Selection among crystals that contain indium by maximum zone-centre phonon frequency without LO shift

Which of 15 crystals that contain indium has a maximum zone-centre phonon frequency without LO shift of 344 cm⁻¹ within 20 cm⁻¹? Candidates are calculated one at a time with PBE in SIESTA 5.4.2. Candidate volumes per atom from earlier calculations are tabulated below.

```
candidate	structure	volume per atom (Å³)
CaInAs	P-62m	26.5
In2SbP	R3m	31.8
InAg2Sn	Cmmm	21.8
In3Ge2	C2/m	25.0
Al3In	Cu3Au type	19.1
La3In	Cu3Au type	33.2
InAs	zinc blende	30.1
InAgO2	R-3m	15.6
InCuPt	half-Heusler	18.3
Sc2Al2InN5	R-3m	10.7
NaIn5S8	F-43m	24.7
Ga3In3SbAs5	Pm	28.2
ZnIn2O4	spinel	13.4
InAg6Sn	P4/mmm	19.5
KInTe2	I4/mcm	35.7
```

The choice of candidate follows a trend seen in earlier results for crystals that contain indium. There, a larger volume per atom mostly comes with a lower maximum zone-centre phonon frequency without LO shift. The search starts with Ga3In3SbAs5, which gives 228 cm⁻¹. To raise the value, a crystal with a smaller volume per atom is taken: NaIn5S8, at 24.7 Å³. Its result is 343 cm⁻¹. This crystal meets the target of 344 cm⁻¹ within tolerance. The search ends after two runs.